The question is which of 10 caesium-doped crystals has a maximum gap near the Fermi level of 2.73 eV, within 0.20 eV. We calculate the maximum gap near the Fermi level with r2SCAN in VASP 6.6.1, one candidate at a time.

We start from the distance to the site's neighbours of each candidate, which earlier calculations provide:

```
candidate	crystal structure	defect	mean distance to neighbours (Å)
K3TaO8	I-42m	Cs-doped, cell of 24 atoms	2.894
KCl	rock salt	Cs-doped, cell of 32 atoms	3.321
Rb2TeBr6	Fm-3m	Cs-doped, cell of 36 atoms	3.885
KReO4	I4_1/a	Cs-doped, cell of 24 atoms	2.995
K4ZnAsP	R3m	Cs-doped, cell of 28 atoms	3.784
K3Nb3B2O12	P31m	Cs-doped, cell of 40 atoms	3.141
RbZn4As3	P4/mmm	Cs-doped, cell of 32 atoms	3.974
K2SiF6	Fm-3m	Cs-doped, cell of 36 atoms	3.015
BaY2O4	spinel	Cs-doped, cell of 56 atoms	2.667
RbYS2	R-3m	Cs-doped, cell of 28 atoms	3.379
```

Among caesium-doped crystals, a larger distance to the site's neighbours has mostly gone together with a smaller maximum gap near the Fermi level in earlier results. That trend helps decide which candidate to try next.

1. A first run for Cs-doped Rb2TeBr6 yields 2.14 eV.
2. This falls short of the target. A candidate with a smaller distance to the site's neighbours is needed, and Cs-doped K4ZnAsP, with a distance to the site's neighbours of 3.784 Å, gives 1.17 eV.
3. The result for Cs-doped K4ZnAsP moved away from the target, against the rule of thumb, so the distance to the site's neighbours is not all that counts. Since the value is too low, we picked Cs-doped RbYS2, which has a smaller distance to the site's neighbours of 3.379 Å. The result is 2.72 eV.

That matches the target of 2.73 eV within the tolerance, and the search ends after three runs.